Finding the shear strain between [0001] and [1-100] at which GeSn2Te2Se (P-3m1) reaches a target mean nearest-neighbour distance

To find the shear strain between [0001] and [1-100] that brings the mean nearest-neighbour distance of GeSn2Te2Se (P-3m1) to 3.0109 Å (tolerance 0.0030 Å), we ran a series of PET-OMat-S calculations in UPET 0.3.1. Only the settings 0, +1.2, +2.4 and +3.6 % are accessible in the present set of runs.

We started at 0 %, which gives 3.0284 Å. +2.4 % was tried next, because the first run, made at the end of the range of settings, gave a value that was too high and left candidates on one side only. It gave 2.9926 Å.

At +1.2 %, the setting closest to the linear estimate of +1.2 %, the result is 3.0101 Å. No further settings were tried, as this value falls within the tolerance. The search thus required three runs.